### Step by step: matching a target effective hole mass among crystals that contain indium

Among 13 crystals that contain indium, we look for one whose effective hole mass comes to 0.773 mₑ, allowing 0.030 mₑ either way. We calculate the effective hole mass with PBE in CP2K, one crystal at a time. For each candidate, the minimum direct gap is already known from earlier calculations. The table that follows lists them.

| candidate | structure | minimum direct gap (eV) |
|---|---|---|
| Al2InSbAs2 | I-4m2 | 0.5 |
| Sc3InN4 | Cmmm | 0.8 |
| Ga3In2As2P3 | Cm | 0.4 |
| AlIn2As2P | I-4m2 | 0.4 |
| In2MoO6 | P4_2/mnm | 0.7 |
| LuYIn2O6 | I-42m | 1.8 |
| YAl2InO6 | R32 | 2.2 |
| AlIn2P3 | I-4m2 | 1.1 |
| Al2InAsP2 | Cm | 1.6 |
| AlIn3N4 | Pm | 0.3 |
| AlGa2InS6 | R3 | 0.9 |
| AlGa2In3N6 | P31m | 0.5 |
| GaInHgTe4 | I-4 | 0.7 |

Earlier results for crystals that contain indium show that those with a larger minimum direct gap mostly have a larger effective hole mass as well. We can use this to guide our choice among the candidates.

We start with Sc3InN4, whose effective hole mass comes out as 0.437 mₑ. Too low. So the next pick has a larger minimum direct gap. AlIn2P3, with 1.1 eV, gives 0.195 mₑ. With AlIn2P3, the value went the wrong way, even though the rule of thumb suggested otherwise. This shows that the minimum direct gap alone does not decide the result. The search goes on. Since the value is too low, a crystal with a larger minimum direct gap is chosen next. This is LuYIn2O6, with 1.8 eV, and it gives 0.786 mₑ. That is within the tolerance, which means we have found the crystal we wanted.